Adjusting the strain along [100] under uniaxial stress to reach a required volume per atom of SiGeN2O (Cm)

The aim is to find the strain along [100] under uniaxial stress that brings the volume per atom of SiGeN2O (Cm) to 12.881 Å³, with a tolerance of 0.010 Å³. Runs were done with PET-OMat-S in UPET. Calculations can be carried out at -3, -2, -1 and 0 % only.

The initial run was done at -3 % and yields 12.789 Å³. The value so far is too low. Since stretching a crystal usually gives it more volume, the next run uses -1 %, which gives 12.963 Å³.

A linear estimate from the last two runs puts the target at about -1.9 %. The closest setting available, -2 %, was used and gives 12.874 Å³. This falls within the tolerance, so the search is complete after three runs.